## Notes on biaxial strain in the (110) plane and the target band gap of LiCdPO4 (I-4)

Target: a band gap of 3.225 eV for LiCdPO4 (I-4), within 0.005 eV. To get there, the biaxial strain in the (110) plane is changed and each run is calculated in Quantum ESPRESSO with PBE. Calculations are limited to -1.6, -0.8, 0, +0.8 and +1.6 %.

Starting at +0.8 %, the calculation gives 3.176 eV. The value is below the target. To learn the direction, -0.8 % is tried next and gives 3.225 eV. Target reached, and the search ends after two runs.